Here is how I looked for the strain along [110] under uniaxial stress that brings the volume per atom of InP (zinc blende) to 25.214 Å³, within 0.030 Å³. All runs used PBEsol in Quantum ESPRESSO. For the setting itself, the options are limited to -2.4, -1.2, 0, +1.2 and +2.4 %.

The first run, at +2.4 %, gave 25.584 Å³. With the current value too high, and given that stretching a crystal usually gives it more volume, the sensible next step was +1.2 %. It produced 25.459 Å³. Going by a straight line through the last two points, about −1.2 % should hit the target. The nearest setting, −1.2 %, gave 25.196 Å³. Since that falls inside the tolerance, no further runs were needed. In total it took three runs.